Our goal: tune the thickness of a hydrogen-capped film with (10-10) faces until the electron affinity of SiC (wurtzite) comes to 2.141 eV, to within 0.020 eV. Each run is a PBEsol calculation done in VASP. Keep in mind that runs are possible only at 8, 10.7, 13.3 and 16 Å, and at no other setting.

We begin at 16 Å, which gives 2.543 eV.

Since the first run sat at one end of the range and its value was already too high, there is only one direction left to go. So we move to 13.3 Å, which gives 2.466 eV.

That step went the right way but not far enough, so we go on to 10.7 Å. It gives 2.350 eV.

Closer, but not there yet. Going further, to 8 Å, gives 2.152 eV.

This is close enough to 2.141 eV, and we can stop after four runs.